To find a crystal with a maximum zone-centre phonon frequency without LO shift of 669.46 cm⁻¹, within 20.00 cm⁻¹, among 14 crystals that contain tungsten, the candidates are calculated successively with r2SCAN in the unnamed code. Previous calculations supply the following values of the mean nearest-neighbour distance for the candidates.

| candidate | structure | mean nearest-neighbour distance (Å) |
|---|---|---|
| TaWC2 | P-3m1 | 2.226 |
| TiWC2 | Pmm2 | 2.173 |
| AgIrWMo | Pmm2 | 2.755 |
| TiTaW2 | P4/mmm | 2.771 |
| CuIrWMo | Pmm2 | 2.688 |
| W2SiB | P-6m2 | 2.339 |
| W2C | Pbcn | 2.103 |
| Ta2IrW | P4/mmm | 2.773 |
| Co2AgW | P4/mmm | 2.571 |
| TaWAs2 | Pmm2 | 2.577 |
| Ca2ZnWO6 | I4/m | 2.025 |
| WO3 | P4/nmm | 1.817 |
| V2WCN2 | P3m1 | 2.097 |
| TaWMo2 | Heusler | 2.759 |

In earlier results for crystals that contain tungsten, the mean nearest-neighbour distance and the maximum zone-centre phonon frequency without LO shift mostly move in opposite directions, those with a larger mean nearest-neighbour distance having a lower maximum zone-centre phonon frequency without LO shift. This serves as a guide to the choice.

1. TaWMo2 is calculated first and gives 237.64 cm⁻¹.
2. To raise the result, the search moves to a smaller mean nearest-neighbour distance, selecting TaWC2 (2.226 Å). The value obtained is 657.67 cm⁻¹.

With this value, the crystal meets the target of 669.46 cm⁻¹ and the search is complete after two runs.